You want to know what pressure brings the band gap of La2SO2 (P-3m1) to 3.125 eV, give or take 0.005 eV. I find out with PBE in CP2K 2026.2. Keep in mind that the setup allows 0, 2, 4, 6 and 8 GPa and nothing else.

At 4 GPa, the first run comes out at 3.078 eV.

Too low so far, and one point does not show which way to move. A second run at 8 GPa gives 3.136 eV.

The target sits between what 4 GPa and 8 GPa give. I run 6 GPa, between them, which gives 3.110 eV.

Although 3.125 eV falls between the results for the neighbouring settings 6 GPa and 8 GPa, neither of them comes within the tolerance, so the search ends without a match. Of the two, 8 GPa comes closest with 3.136 eV, and interpolating linearly between them puts the target near 7.2 GPa.

You can find every run from above in this table, kept in the order in which I made them.

```
pressure (GPa)  band gap (eV)
4                       3.078
8                       3.136
6                       3.110
```